The goal is to find, among 10 crystals of space group R3m that contain phosphorus, one with a Young's modulus of 99 GPa ± 4 GPa. Each candidate is calculated with PET-MAD-S 1.6 in UPET.

The mean nearest-neighbour distance of each candidate is known from earlier calculations:

```
candidate   mean nearest-neighbour distance (Å)
In2AsP                                   2.5781
Ga2AsP                                   2.3854
In4SbAs2P                                2.6310
AlB4As2P3                                2.0343
Al3B2As2P3                               2.1830
Al5SbAsP3                                2.4148
Al7Sb2As4P                               2.4728
In5SbAs3P                                2.6326
Cu2PBr                                   2.2643
Al2AsP                                   2.3962
```

In earlier results for crystals of space group R3m that contain phosphorus, the Young's modulus is mostly lower where the mean nearest-neighbour distance is larger. The search relies on this within these crystals.

The first candidate is In5SbAs3P, with a Young's modulus of 63 GPa. The value falls short. Al7Sb2As4P, with a smaller mean nearest-neighbour distance of 2.4728 Å, is tried next and gives 91 GPa. Joining the last two results by a straight line gives a mean nearest-neighbour distance of about 2.4271 Å. Al5SbAsP3, with 2.4148 Å, is nearest among those left and yields 100 GPa. This crystal meets the target of 99 GPa within tolerance, so the search stops.